Here 14 crystals of three elements are screened for a minimum direct gap of 3.14 eV, within 0.10 eV. The minimum direct gap of each candidate is computed separately with LDA in CP2K.

The candidates are listed below together with their mean nearest-neighbour distance. Each value is taken from earlier calculations.

| candidate | structure | mean nearest-neighbour distance (Å) |
|---|---|---|
| Zn4Te3Se | P-43m | 2.515 |
| GeBi4Te7 | P-3m1 | 3.043 |
| AlInO3 | Cm | 1.883 |
| Ga3AlAs4 | Cm | 2.431 |
| Pb2SeS | P3m1 | 2.867 |
| YCuTe2 | P3m1 | 2.659 |
| ZnGeO3 | R-3 | 1.879 |
| CdTiO3 | R-3 | 1.934 |
| ZnCd2Se3 | Imm2 | 2.486 |
| NaBF4 | Cmcm | 1.541 |
| BiOF | Fddd | 2.308 |
| ZnCd3Se4 | Pm | 2.519 |
| InTlS2 | R-3m | 2.748 |
| CaPbO3 | R-3 | 2.143 |

For crystals of three elements, earlier results link mean nearest-neighbour distance and minimum direct gap. Those with a larger mean nearest-neighbour distance mostly have a smaller minimum direct gap. This relation guides the choice.

GeBi4Te7 is calculated first. The result is 0.31 eV.

Being below the target, this calls for a candidate with a smaller mean nearest-neighbour distance. ZnCd2Se3, at 2.486 Å, gives 0.54 eV.

A result that is too low calls for a smaller mean nearest-neighbour distance. The candidate CdTiO3 has 1.934 Å. It yields 3.12 eV.

With this result, the target of 3.14 eV is met within the tolerance. The crystal sought has thus been found.